### A screen of crystals that contain selenium by bulk modulus

We look for a crystal with a bulk modulus of 27.1 GPa, allowing 1.0 GPa, among 11 crystals that contain selenium. One candidate at a time is calculated with PET-OMat-S+D3(BJ) in UPET. The table below lists the volume per atom of each candidate, taken from earlier calculations.

| candidate | volume per atom (Å³) |
|---|---|
| MgZn3Be2Se6 (P31m) | 20.98 |
| Bi4Sb4Te5SeS6 (Pm) | 28.24 |
| ZrHf2Se2S4 (P3m1) | 22.49 |
| In8TeSe6S (R3m) | 29.73 |
| ZrPtSe4 (P2/m) | 22.57 |
| Al8Se5S3 (Pm) | 23.45 |
| Cd6Te2SeS3 (P31m) | 28.77 |
| GeSnSeS3 (P3m1) | 21.97 |
| Zn3HgSeS3 (P3m1) | 21.76 |
| ZrSn3Se8 (P-3m1) | 25.53 |
| TaCu3TeSe3 (R3m) | 22.31 |

Earlier data on crystals that contain selenium show a tendency that helps here. Those with a larger volume per atom mostly have a lower bulk modulus, and the next candidate is chosen accordingly.

For GeSnSeS3, the first candidate, the calculated bulk modulus is 40.8 GPa. Since the result lies above the target, we turn to a crystal with a larger volume per atom. This is ZrSn3Se8, at 25.53 Å³, and it gives 35.9 GPa. That is too high, so the next candidate has a larger volume per atom: Bi4Sb4Te5SeS6, with 28.24 Å³. It gives 30.8 GPa. Because this is too high, we try Cd6Te2SeS3, which has a larger volume per atom (28.77 Å³), and obtain 48.9 GPa. This is a step in the wrong direction. For Cd6Te2SeS3 the volume per atom did not predict the result well, which shows that other factors matter too. The search goes on. Since the result lies above the target, we turn to a crystal with a larger volume per atom. This is In8TeSe6S, at 29.73 Å³, and it gives 26.6 GPa. This crystal is the one that was looked for, so the search ends here.